At what pressure does the band gap of Ti2O3 (R-3m) reach 0.585 eV, within 0.008 eV? Calculations with PBE in Quantum ESPRESSO are used to answer this. Calculations are available only at 0, 1.5, 3 and 6 GPa.

The search begins at 0 GPa, with a result of 0.605 eV. With the extreme setting already giving too high a value, only settings in one direction are left to test. Next is 3 GPa, with a result of 0.564 eV.

From a linear estimate through the last two points, the target lies at about 1.5 GPa. The run at the nearest available setting, 1.5 GPa, gives 0.584 eV. The result lies within the tolerance, so the search stops here.